For PdPt3Si4 (Pm), the biaxial strain in the (100) plane was sought at which the calculated volume per atom equals 15.661 Å³ within 0.030 Å³. All runs used PBE in SIESTA 5.4.2. Only the settings -1.2, 0, +1.2 and +2.4 % were accessible in the calculations.

The first run, at 0 %, gives 15.438 Å³.
So far the result is too low, and stretching a crystal usually gives it more volume. The search therefore moves to +2.4 %, where the value is 15.856 Å³.
A linear estimate from the last two points puts the target near +1.3 %, so the next run is at +1.2 %, the closest available setting. It yields 15.642 Å³.
Since this is within the tolerance, no further runs are needed, and the search is complete after three runs.